### Screening crystals of space group F-43m that contain oxygen for a target elastic constant C11

Out of 10 crystals of space group F-43m that contain oxygen, I wanted one whose elastic constant C11 came to 162.97 GPa within 3.00 GPa. I ran PBE calculations in CP2K 2026.2, one candidate after another.

For each candidate, the mean nearest-neighbour distance from earlier calculations is shown in the table.

| candidate | mean nearest-neighbour distance (Å) |
|---|---|
| GeSnO4 | 1.771 |
| ZnTeO4 | 1.872 |
| SiPbO4 | 1.692 |
| TiCO4 | 1.456 |
| TiGeO4 | 1.764 |
| SiCO4 | 1.417 |
| ZrSiO4 | 1.688 |
| SiGeO4 | 1.634 |
| TiSiO4 | 1.661 |
| HfSiO4 | 1.681 |

I relied on a trend seen in earlier results for crystals of space group F-43m that contain oxygen: a larger mean nearest-neighbour distance mostly came with a lower elastic constant C11. The first candidate was SiPbO4, and its elastic constant C11 came out as 85.03 GPa. Since the value was too low, I went for TiCO4, with a smaller mean nearest-neighbour distance of 1.456 Å. It came out at 161.00 GPa. That was within the tolerance of the target, so this crystal was the one I was looking for.